Selecting one of the films with (11-20) faces that contain aluminium by its surface energy

This memo covers a search through 11 films with (11-20) faces that contain aluminium for a surface energy of 1.247 J/m², with a tolerance of 0.020 J/m². I run EAM calculations in LAMMPS 22 Jul 2025 on one candidate at a time. The candidates and their mean nearest-neighbour distances, taken from earlier calculations, are listed below.

| candidate | crystal structure | film | mean nearest-neighbour distance (Å) |
|---|---|---|---|
| AlNiCu2(11-20) | P3m1 | 5.3 Å | 2.51 |
| Al3CuPt(11-20) | P3m1 | 4.2 Å | 2.59 |
| Al(11-20) | hcp | 10.0 Å | 2.79 |
| TiAl4(11-20) | R-3m | 5.9 Å | 2.69 |
| AlCu2Ag2(11-20) | R3m | 5.6 Å | 2.60 |
| Al3Ni(11-20) | R-3m | 5.7 Å | 2.54 |
| Al4NiCu2(11-20) | R3m | 4.1 Å | 2.58 |
| AlNiCu(11-20) | P3m1 | 5.4 Å | 2.50 |
| TiAl(11-20) | WC type | 5.8 Å | 2.74 |
| AlCuAg(11-20) | P3m1 | 5.6 Å | 2.59 |
| AlCoNi(11-20) | P3m1 | 6.5 Å | 2.45 |

Earlier results for films with (11-20) faces that contain aluminium show that those with a larger mean nearest-neighbour distance mostly have a lower surface energy. This relation guides the choice among the candidates.

I began with AlNiCu2(11-20). Its surface energy comes out as 1.576 J/m².

The value lies above the target, which points to a larger mean nearest-neighbour distance. The next candidate is Al4NiCu2(11-20), with 2.58 Å, and it yields 1.364 J/m².

The straight line through the last two results meets the target near a mean nearest-neighbour distance of 2.62 Å, so I ran AlCu2Ag2(11-20), whose mean nearest-neighbour distance of 2.60 Å is the closest left. It gives 1.265 J/m².

This crystal meets the criterion, so I stopped after three runs.